### Finding the biaxial strain in the (001) plane that gives MnGaCu2Se4 (I-4) a target in-plane stress

The aim is to find the biaxial strain in the (001) plane that brings the in-plane stress of MnGaCu2Se4 (I-4) to 0.8 GPa, with a tolerance of 0.1 GPa. Runs were done with PET-OMat-S in UPET. Only a fixed set of settings can be used for the runs, namely -1.6, -0.8, +0.8 and +1.6 %.

At -1.6 %, a value of -0.8 GPa is obtained. The value so far is too low. Since more stretching needs more tensile stress, the next run uses -0.8 %, which gives -0.4 GPa.

From a straight line through the two most recent results, the target should be met near +1.60 %. The run was made at +1.6 %, the nearest possible setting, giving 0.8 GPa. The result is close enough to the target of 0.8 GPa, and three runs were needed in total.